Screening crystals that contain zirconium for a target formation energy

The aim is to find, among 8 crystals that contain zirconium, a crystal whose formation energy is -2.532 eV/atom to within 0.100 eV/atom. Candidates are calculated one after another using PBEsol in GPAW 26.7.0.

The table below gives the known mean atomic mass for every candidate.

| candidate | mean atomic mass (u) |
|---|---|
| ZrPdPb2 (P4/nmm) | 153.0 |
| ZrHfW2O8 (C222) | 63.8 |
| BaSrZr2O6 (P-6m2) | 50.3 |
| ZrHfS4 (Pmmn) | 66.3 |
| Zr2HfWC4 (Cm) | 74.1 |
| Ba3Zr3Sn2C2 (P-4m2) | 94.7 |
| Zr2HfPb3O9 (P3m1) | 75.1 |
| SrZr2PbO6 (Fm-3m) | 57.3 |

For crystals that contain zirconium, previous results indicate that the formation energy is mostly higher where the mean atomic mass is higher. The choice of candidates is guided accordingly.

1. ZrHfS4 is calculated first. Its formation energy is -1.399 eV/atom.
2. Being too high, the last result points to a lower mean atomic mass. BaSrZr2O6, with 50.3 u, is calculated next and gives -2.970 eV/atom.
3. The straight line through the two most recent results reaches the target near a mean atomic mass of 54.8 u. SrZr2PbO6, with 57.3 u, is the closest candidate left. Its result is -2.919 eV/atom.
4. Being too low, the last result points to a higher mean atomic mass. ZrHfW2O8, with 63.8 u, is calculated next and gives -2.519 eV/atom.

Since the value is sufficiently close to the target of -2.532 eV/atom, this is the crystal that was being looked for. The search required four runs.